The lattice parameter c of LiLaMo2O8 (I-4) is calculated at several values of pressure with PBEsol in VASP, until it reaches 11.041 Å to within 0.020 Å. Results can only be obtained for 0, 2, 4 and 8 GPa.

The initial calculation, at 0 GPa, returns 11.308 Å.

At this stage the result is too high. It is known that pressure usually shortens the lattice parameters, so the search moved to 4 GPa, which gave 11.048 Å. That is close enough to the target of 11.041 Å, and the search stops after two runs.